The aim is to find the share of Se replaced by S that brings the volume per atom of CaSn3Se4 (Pm-3m) to 24.88 Å³ within 0.10 Å³. We calculate this with PBEsol in VASP 6.6.1. We compute this quantity only at 0, 25, 50, 75 and 100 %.

We start at 75 % and obtain 24.17 Å³. The value falls short of the target. Since one run does not reveal the direction, we calculate a second point at 50 % and obtain 24.86 Å³. This result lies within the tolerance, and the search ends.